This part of the data set asks at which biaxial strain in the (010) plane the minimum direct gap of Zn2Cd4Te5Se (Pmm2) reaches 0.864 eV, within 0.010 eV. The answer comes from calculations with r2SCAN in GPAW. Calculations exist at 0, +0.8, +1.6 and +2.4 %. Settings in between were not run.

The search starts at 0 %, where the result is 1.136 eV. The first run used a setting at one end of the available range, and its value came out too high. Only settings on one side of it remain, so the next run uses +0.8 %. It gives 1.050 eV. The last two runs define a straight line that meets the target at about +2.53 %. The nearest setting available is +2.4 %, where the calculation gives 0.869 eV. The result is within the tolerance, so the search stops here.

All runs from this section appear in the table that follows, listed in the order they were made.

| strain (%) | minimum direct gap (eV) |
|---|---|
| 0 | 1.136 |
| 0.8 | 1.050 |
| 2.4 | 0.869 |